The task is to find which of 8 crystals of space group C2/m that contain oxygen has a shear modulus of 8.18 GPa, within 2.00 GPa. We calculate the shear modulus one candidate at a time with PBE in the unnamed plane-wave code. Earlier calculations supply the formation energy for every candidate. The table collects these values.

```
candidate,formation energy (eV/atom)
Na3LiH8Cl4O4,-1.3505
BaAu2PbO4,-1.0484
Na3WMo2O6,-1.6002
AlInO3,-2.2380
Li2TiCoO4,-2.1038
ZrHfO4,-3.4392
InCu7O4,-0.4119
HfSnO4,-2.5022
```

For crystals of space group C2/m that contain oxygen, earlier results link a higher formation energy to a lower shear modulus in most cases, and the search follows this trend.

The first calculation, for BaAu2PbO4, returns a shear modulus of 16.33 GPa. The result exceeds the target. We move to a higher formation energy and take InCu7O4 (−0.4119 eV/atom), which yields 8.16 GPa. That value meets the target, which identifies this crystal and ends the search.